Al2Ga4SbP5 (Cm): finding the biaxial strain in the (010) plane that gives a target minimum direct gap

To find the biaxial strain in the (010) plane at which Al2Ga4SbP5 (Cm) has a minimum direct gap of 0.72 eV, within 0.01 eV, a series of vdW-DF-C09 calculations was run in SIESTA. The calculations start from structures that had previously been relaxed with PBEsol. Runs can be performed at -1.6, -0.8, 0, +0.8 and +1.6 %, and at no settings in between.

At 0 %, the first calculation gives a value of 0.66 eV.

The result falls short of the target, and one run is not enough to tell which way to go. At -0.8 %, the second run yields 0.72 eV.

Since this falls within the tolerance, the search is finished.